At which pressure does the change in volume per atom of Cu5W (P6_322) reach -1.673 %, give or take 0.200 %? Calculations with PET-MAD-S 1.6 in UPET 0.3.1 can answer that. Runs are possible at 3, 6, 9 and 12 GPa, and at no other settings.

To begin with, a run at 9 GPa gives -4.659 %.
That lies below the target. To see which way to go, a second run is made at 12 GPa, and it gives -5.949 %.
Drawing a straight line through the last two results puts the target near 2.1 GPa. We take 3 GPa, the closest setting on offer, and get -1.706 %.
This meets the target of -1.673 % within the tolerance, so no further runs are needed. In all, the search took three runs.